Among 10 crystals that contain phosphorus, we look for a transverse speed of sound of 3.641 km/s, to within 0.060 km/s, running PBEsol in GPAW for one candidate after another. Each candidate's mean atomic mass is known in advance and listed below.

| candidate | structure | mean atomic mass (u) |
|---|---|---|
| Al4As3P | P3m1 | 45 |
| Lu3InP | Pm-3m | 134 |
| Ru2P | antifluorite | 78 |
| AlInAsP | Pmm2 | 62 |
| LiZnPTe4 | I-4 | 88 |
| AlIn3P4 | P-43m | 62 |
| Al2SbP | P-4m2 | 52 |
| Al2In2SbP3 | Amm2 | 62 |
| B4BiP3 | Amm2 | 43 |
| GaAlP2 | P-4m2 | 40 |

Among crystals that contain phosphorus, earlier results show that a higher mean atomic mass mostly goes with a lower transverse speed of sound, and the choice follows this. Starting with B4BiP3 gives 4.631 km/s. With the value too high, Ru2P is tried next for its higher mean atomic mass of 78 u. Result: 2.555 km/s. That is too low, so a crystal with a lower mean atomic mass is next: Al2SbP, whose mean atomic mass is 52 u. It gives 3.195 km/s. Since the result falls short of the target, Al4As3P follows, with a lower mean atomic mass of 45 u, and yields 3.406 km/s. Search closed without a match. Based on the results so far and the rule guiding the search, the wanted crystal should have a mean atomic mass between 43 u and 45 u, but no untried candidate falls in that range. The closest result was that of Al4As3P, at 3.406 km/s.